# Finding the strain along [010] under uniaxial stress that gives GeSn (Imm2) a chosen density

Task: find the strain along [010] under uniaxial stress at which GeSn (Imm2) has a density of 5.51 g/cm³, give or take 0.01 g/cm³. Each run uses r2SCAN in VASP 6.6.1. We can only run the calculations at 0, +1.2, +2.4 and +3.6 %.

Run one, at +3.6 %, returns 5.41 g/cm³. The result so far is too low. Physics gives a guide here: stretching a crystal usually lowers its density. Following it, we choose +1.2 % and obtain 5.47 g/cm³. A linear estimate from the last two points puts the target near −0.4 %. We run at 0 %, the closest setting on offer, and get 5.51 g/cm³. The target is met, so the search finishes.